We want to find, among 8 crystals of space group P-43m, a crystal with a minimum direct gap of 3.46 eV, allowing 0.10 eV either way. The minimum direct gap is calculated for one candidate after another with PBEsol+D3(BJ) in GPAW 26.7.0.

Before we start, it helps to look at the mean nearest-neighbour distance of each candidate, which is known from earlier calculations.

| candidate | mean nearest-neighbour distance (Å) |
|---|---|
| GaAl3N4 | 1.900 |
| Ga4SbP3 | 2.404 |
| ZnCd3Se4 | 2.494 |
| Ga4AsP3 | 2.370 |
| ZnCd3Te4 | 2.667 |
| Zn4TeSe3 | 2.445 |
| Zn4SeS3 | 2.318 |
| AlB3N4 | 1.631 |

Earlier results tell us something helpful about crystals of space group P-43m: those with a larger mean nearest-neighbour distance mostly have a smaller minimum direct gap. We let this guide the search. First up is ZnCd3Se4, for which we obtain 0.70 eV. To bring the value up toward the target, we try AlB3N4, with a smaller mean nearest-neighbour distance of 1.631 Å. The result is 3.43 eV. We are now close enough to the target of 3.46 eV, and this crystal is the one we wanted.